**Target strain normal to the plane for LaAlO3 (cubic perovskite): a scan over biaxial strain in the (111) plane**

At which biaxial strain in the (111) plane does LaAlO3 (cubic perovskite) have a strain normal to the plane of 1.027 %, to within 0.090 %? We address this with PBE calculations in Quantum ESPRESSO. Only the settings -2, -1, +1 and +2 % were available for the runs.

We begin at +2 %. The result is -0.892 %. The result so far is too low. It is known that a crystal that is stretched in a plane usually gets thinner across it. The next run therefore uses +1 %. It gives -0.451 %. Fitting a straight line to the last two runs points to about -2.4 %. We take -2 % as the nearest option. The result is 0.983 %. The result is within the tolerance. No further runs are needed.